Determination of the biaxial strain in the (11-20) plane at which NaS (P6_3/mmc) attains a specified strain normal to the plane

The task is to find the biaxial strain in the (11-20) plane at which NaS (P6_3/mmc) has a strain normal to the plane of -1.7 %, to within 0.2 %. The answer is sought through PET-MAD-S 1.6 calculations in UPET. Results can be obtained at -3, -1.5, +1.5 and +3 % and at no other setting.

A first run at -3 % gives 1.9 %. The last value was too high, and a crystal that is stretched in a plane usually gets thinner across it. Accordingly, -1.5 % is tried next and yields 0.9 %. Linear estimation from the last two runs suggests +2.4 %. Taking the nearest available setting, +3 %, one obtains -1.7 %. This falls within the tolerance of the target, so the search ends.